Finding a crystal of chosen transverse speed of sound among crystals that contain cadmium

Target: a transverse speed of sound of 3.0 km/s, within 0.1 km/s, among 13 crystals that contain cadmium. Each candidate is calculated in turn using PBE in VASP.

The mean nearest-neighbour distance of each candidate, from earlier calculations, is listed below.

```
candidate      structure  mean nearest-neighbour distance (Å)
BaCdO2            P4/mmm                                2.620
Cd2SnO4             Pbam                                2.162
Ca2ZnCdS4         P4/mmm                                2.772
Cd2SeS              P3m1                                2.600
YCdPd       half-Heusler                                2.891
Al6Cd4SO12         I-43m                                1.887
CdSe           rock salt                                2.871
Y2CdSe4           spinel                                2.748
Zn5CdSe2S4          P3m1                                2.388
MgZnCdO3            Imm2                                2.040
MgCdSe2              R3m                                2.625
MgZnCd2S4            I-4                                2.430
Al2CdTe4          spinel                                2.832
```

For crystals that contain cadmium, earlier data link a larger mean nearest-neighbour distance to a lower transverse speed of sound in most cases, and this steers the selection. A first calculation, for MgZnCd2S4, gives 2.3 km/s. That is too low. The next candidate has a smaller mean nearest-neighbour distance: Al6Cd4SO12 (1.887 Å), which gives 3.0 km/s. The search ends with this crystal, which meets the target after two runs.